The aim is to find, among 16 crystals of space group P3m1 that contain oxygen, a crystal whose elastic constant C33 is 123 GPa within 4 GPa. Each candidate is calculated in turn with PET-OMat-S in UPET. Earlier calculations give the mean nearest-neighbour distance of each candidate, as listed below.

| candidate | mean nearest-neighbour distance (Å) |
|---|---|
| CaZnCd2O4 | 2.141 |
| ZnCoO2 | 2.001 |
| CoCu4O5 | 1.957 |
| MgCoO2 | 1.996 |
| Zn3Cd2CuO6 | 2.029 |
| Zn5NiO6 | 1.999 |
| CdCo3O4 | 2.006 |
| Zn5CuO6 | 1.992 |
| Mg4SiGeO8 | 1.824 |
| CdCu3O4 | 1.989 |
| LaScO3 | 2.195 |
| LaLuO3 | 2.278 |
| CdCuO2 | 2.054 |
| CdCu2O3 | 1.997 |
| CdCo2O3 | 2.015 |
| MgMnO2 | 2.023 |

Earlier results for crystals of space group P3m1 that contain oxygen link mean nearest-neighbour distance and elastic constant C33: where the mean nearest-neighbour distance is larger, the elastic constant C33 is mostly lower. This rule guides the search.

The search starts with Zn5CuO6, which gives 195 GPa.

The result is too high. Next is CaZnCd2O4, whose mean nearest-neighbour distance is larger at 2.141 Å, and it gives 120 GPa.

It is therefore the crystal that was sought, and no further candidates need checking.